Finding the share of Mg replaced by Ga that gives MgO (rock salt) a target lattice parameter a

Using PBEsol in Quantum ESPRESSO, the share of Mg replaced by Ga was adjusted from run to run to bring the lattice parameter a of MgO (rock salt) to 4.214 Å, within 0.003 Å. The available settings are limited to 0, 3.7, 6.25 and 12.5 %.

Run 1 is at 6.25 % and gives 4.242 Å.

This is too high, and a single run does not show which direction to take, so a second run is made at 12.5 %. It gives 4.270 Å.

Reversing direction, the next calculation is at 3.7 %. It gives 4.231 Å.

The direction was correct but the step too short. A run at 0 % returns 4.214 Å.

This meets the target within the tolerance, and the search finished after four runs.

Below is a complete list of the runs described in this section, in chronological order.

| share replaced (%) | a (Å) |
|---|---|
| 6.25 | 4.242 |
| 12.5 | 4.270 |
| 3.7 | 4.231 |
| 0 | 4.214 |